Among 12 crystals that contain silicon, the search looks for one with a maximum zone-centre phonon frequency without LO shift of 362.44 cm⁻¹ (within 20.00 cm⁻¹). Each candidate is calculated separately with r2SCAN in the unnamed code. Listed below is the mean nearest-neighbour distance for each candidate, known from calculations carried out earlier.

| candidate | mean nearest-neighbour distance (Å) |
|---|---|
| SrMgSi (P-6m2) | 2.921 |
| Cd2Si2AsP3 (C2) | 2.345 |
| Mg2SiGeN4 (I-4) | 1.851 |
| Si4Ge5Sn (I-4m2) | 2.433 |
| HfSi2 (I4/mmm) | 2.666 |
| TiSi (Cmmm) | 2.637 |
| Si3C (P-4m2) | 2.061 |
| Si7Sn (R3m) | 2.378 |
| WSiGe (I4mm) | 2.620 |
| Y2Si2O7 (C2/m) | 1.740 |
| Si5Sn2Pb (Cmm2) | 2.491 |
| Si7SnC8 (P3m1) | 1.895 |

Within crystals that contain silicon, previous results show an opposite trend between the two properties: as the mean nearest-neighbour distance increases, the maximum zone-centre phonon frequency without LO shift mostly decreases. The next candidate is chosen with this in mind.

1. Si7SnC8 is calculated first, with a result of 960.87 cm⁻¹.
2. That is above the target. The next candidate therefore has a larger mean nearest-neighbour distance: HfSi2, at 2.666 Å, which gives 291.70 cm⁻¹.
3. A linear estimate from the last two results places the target near a mean nearest-neighbour distance of 2.584 Å. The closest remaining candidate is WSiGe, at 2.620 Å. It gives 373.64 cm⁻¹.

The search stops here, since this crystal is the one that was looked for.